The aim here is to find which of 12 crystals that contain scandium has a density of states near the Fermi level of 0.66 states/eV per atom within 0.03 states/eV per atom, calculating the density of states near the Fermi level with optB88-vdW in SIESTA 5.4.2 for one candidate at a time. Before these calculations, all structures were relaxed with PBE.

Known values of the mean atomic mass for all candidates are collected in the following table.

| candidate | mean atomic mass (u) |
|---|---|
| Y4MgScOs2 (R-3m) | 101 |
| ScZr3N (Cmcm) | 67 |
| Sc2CoRuO6 (C2/m) | 35 |
| Y4MgScRh2 (R-3m) | 79 |
| LiScFe2O4 (P4/mmm) | 28 |
| ScCrB4 (Pmmm) | 23 |
| Y4MgScIr2 (R-3m) | 101 |
| ScNbB4 (Pmmm) | 30 |
| ScTaB4 (Pmmm) | 45 |
| Sc2CoMoO6 (C2/m) | 34 |
| LiScCu2O4 (P4/mmm) | 30 |
| ScVB4 (Pmmm) | 23 |

The choice of candidates was guided by a trend seen earlier for crystals that contain scandium: where the mean atomic mass is higher, the density of states near the Fermi level is mostly higher as well.

The search begins with Sc2CoRuO6, which gives a density of states near the Fermi level of 0.42 states/eV per atom. Since the result lies below the target, the next candidate has a higher mean atomic mass. It is ScZr3N, at 67 u, and it gives 0.66 states/eV per atom. This is the crystal the search was looking for, so no further candidates were examined.